Here, PBEsol+D3 calculations in SIESTA 5.4.2 locate the strain along [0001] under uniaxial stress that gives AlAs (wurtzite) a mean nearest-neighbour distance of 2.464 Å to within 0.001 Å. Runs are possible at -2, -1, 0, +1 and +2 % only.

Starting at 0 %, the calculation gives 2.459 Å.

The current value is too low. It is known that stretching a crystal usually moves its atoms apart. This points the search to +1 %, and the run there gives 2.461 Å.

A straight line through the two latest results meets the target near +2.5 %. The closest available setting is +2 %, which gives 2.464 Å.

This result is close enough to 2.464 Å, and the search ends after three runs.

The following table gives all runs in the order in which they were made.

```
strain (%),mean nearest-neighbour distance (Å)
0,2.459
1,2.461
2,2.464
```